Among 10 crystals that contain aluminium, a crystal is sought whose band gap is 2.525 eV ± 0.100 eV. Candidates are calculated one by one with WC in Quantum ESPRESSO 7.5. Crystal structures were relaxed beforehand with r2SCAN. The mean atomic mass of each candidate is already known and is listed below.

```json
[
  {"candidate": "LaAl2BiO6 (P-3m1)", "mean atomic mass (u)": 50},
  {"candidate": "Nb6AlSnC2 (Fm-3m)", "mean atomic mass (u)": 73},
  {"candidate": "TiAl2 (I4_1/amd)", "mean atomic mass (u)": 34},
  {"candidate": "AlIn3Sb2N2 (Cmm2)", "mean atomic mass (u)": 80},
  {"candidate": "Al2CuPSe2 (I-4m2)", "mean atomic mass (u)": 51},
  {"candidate": "Al2In2PN3 (Pmm2)", "mean atomic mass (u)": 45},
  {"candidate": "Al4SbN3 (Cm)", "mean atomic mass (u)": 34},
  {"candidate": "ScAlN2 (Cm)", "mean atomic mass (u)": 25},
  {"candidate": "Sc3Al3Ga2N8 (Cmm2)", "mean atomic mass (u)": 29},
  {"candidate": "Sc3Al3In2N8 (Cm)", "mean atomic mass (u)": 35}
]
```

In earlier results for crystals that contain aluminium, the band gap mostly falls as the mean atomic mass rises: a higher mean atomic mass goes with a smaller band gap. The candidates are chosen accordingly. Run 1: TiAl2, 0.000 eV. The result falls short of the target. The next candidate has a lower mean atomic mass: ScAlN2 (25 u), giving 3.152 eV. A straight line through the last two results puts the target at a mean atomic mass of about 27 u. Of the crystals left, Sc3Al3Ga2N8 comes nearest, with 29 u, and gives 2.521 eV. This crystal is the one sought, and the search ends after three runs.